## Determination of the strain along [100] under uniaxial stress at which Co2Pt3Rh (P4/mmm) attains a target density

The aim is to find the strain along [100] under uniaxial stress at which the density of Co2Pt3Rh (P4/mmm) equals 15.907 g/cm³ to within 0.005 g/cm³. Calculations were performed with PBE in the unnamed code. The computed settings are restricted to -0.5, 0, +0.5 and +1 %.

The search starts at +0.5 %, with a result of 15.939 g/cm³. Because stretching a crystal usually lowers its density and the present value is too high, setting +1 % was taken next. It gave 15.906 g/cm³.

The deviation from the target of 15.907 g/cm³ is within the tolerance, and the search ends after two runs. The setting that would give exactly 15.907 g/cm³, interpolated between the runs, is about +0.985 %.